## The pressure required for a target change in volume per atom in Ag (fcc)

At which pressure does Ag (fcc) attain a change in volume per atom of -4.28 %, to within 0.30 %? This was determined from PBEsol calculations performed with Quantum ESPRESSO. Calculations are available only at the following settings: 3, 6, 9 and 12 GPa.

The search started at 12 GPa with a result of -7.69 %. A value below the target at the limiting setting restricted the search to the settings on the opposite side. Accordingly, 9 GPa was chosen for the second run, and it gave -6.11 %. Drawing a straight line through the two most recent runs gives an estimate of about 5.5 GPa. The nearest setting available is 6 GPa, which yields -4.34 %. This lies within the tolerance of the target value, and the search therefore stops here.